At what biaxial strain in the (0001) plane does AlGa2InO6 (R3) reach a volume per atom of 10.36 Å³, within 0.01 Å³? I addressed this with a series of MACE-MPA-0 calculations in MACE. Calculations can be carried out only at the following settings: -0.5, 0, +0.5 and +1 %.

My first run used 0 % and gave a value of 10.40 Å³. Given that stretching a crystal usually gives it more volume, and that the value so far was too high, the appropriate next setting was -0.5 %. At this setting I found 10.34 Å³. No available setting reached the target. The neighbouring settings -0.5 % and 0 % gave results on either side of 10.36 Å³, but neither fell within the tolerance. The closer of the two was -0.5 %, with 10.34 Å³, and a linear interpolation between them places the target at about -0.33 %.